## Sc4Al3N7 (Immm): setting the mean nearest-neighbour distance by means of biaxial strain in the (001) plane

The aim is to find the biaxial strain in the (001) plane at which the mean nearest-neighbour distance of Sc4Al3N7 (Immm) reaches 2.104 Å, within 0.003 Å. This is determined by calculations with PBEsol in VASP 6.6.1. Runs can be carried out at -2.4, -1.2, 0, +1.2 and +2.4 % only.

Starting at 0 %, the value obtained is 2.110 Å.

With the value too high, the relation that stretching a crystal usually moves its atoms apart determines the side on which to continue. The run at -1.2 % returns 2.095 Å.

Since -1.2 % and 0 % are neighbours and their results fall on either side of 2.104 Å without meeting the tolerance, no further setting remains to be tried. Of the two, 0 % comes closest, with 2.110 Å. Interpolating linearly gives an estimate of about -0.5 %.